Which of 15 crystals of four elements has a band gap of 2.102 eV, within 0.200 eV? To answer this, the band gap is calculated for one candidate at a time with GLLB-SC in GPAW. The calculations start from structures previously relaxed with PBEsol. The mean atomic mass is already known for every candidate and is listed below.

| candidate | mean atomic mass (u) |
|---|---|
| MgZnHgTe3 (Imm2) | 112.2 |
| Sr2BIN2 (R-3m) | 56.8 |
| CdHgSnSe4 (I-4) | 106.8 |
| ZrHfSi2O8 (I-4m2) | 37.8 |
| Cd5HgTe5S (Cm) | 119.4 |
| Si4GePbN8 (F-43m) | 36.0 |
| Zn4Te2SeS (Cm) | 78.5 |
| Cs2PNO6 (Pm) | 40.7 |
| Pb3TeSeS (P3m1) | 143.4 |
| SrZrAl2O6 (P4/mmm) | 32.9 |
| Ba3ZrTi2O9 (Cmm2) | 49.5 |
| ZnCd3Se2S2 (Cm) | 78.1 |
| Ti4Pb2O9F2 (C2/m) | 46.3 |
| Si8GeSnC10 (Pm) | 26.8 |
| MgGa2GeN4 (I-4) | 36.6 |

Among crystals of four elements, a higher mean atomic mass has mostly gone with a smaller band gap in earlier results. The choice of candidate follows this.

1. The first candidate is SrZrAl2O6, with a calculated band gap of 4.051 eV.
2. Because the last result is too high, ZnCd3Se2S2 is chosen next for its higher mean atomic mass, 78.1 u. It yields 2.042 eV.

The result matches the target of 2.102 eV within the tolerance, so this is the crystal that was looked for.